The question here is the biaxial strain in the (100) plane at which the mean nearest-neighbour distance of AlB5N6 (Cm) comes to 1.567 Å, within 0.002 Å. It is answered by calculations with LDA in VASP. Calculations can be done at -3.6, -2.4, -1.2 and 0 % and at no other setting.

The first value, obtained at -1.2 %, is 1.558 Å. It is known that stretching a crystal usually moves its atoms apart. With the current value too low, the search continues at 0 %, which yields 1.567 Å. With this value the target of 1.567 Å is met, and no further run is needed.